I searched for the pressure at which the density of PbF2 (fluorite) comes to 8.83 g/cm³, with a tolerance of 0.07 g/cm³, running PBE in SIESTA. Runs are only possible at 0, 5, 10, 15 and 20 GPa, so I'll stick to those.

My first run was at 20 GPa, which gives 9.14 g/cm³.

So far the value is too high. We know that pressure raises the density, so the next setting I tried was 15 GPa. It gave 8.84 g/cm³.

That falls inside the tolerance, and the search took two runs in total.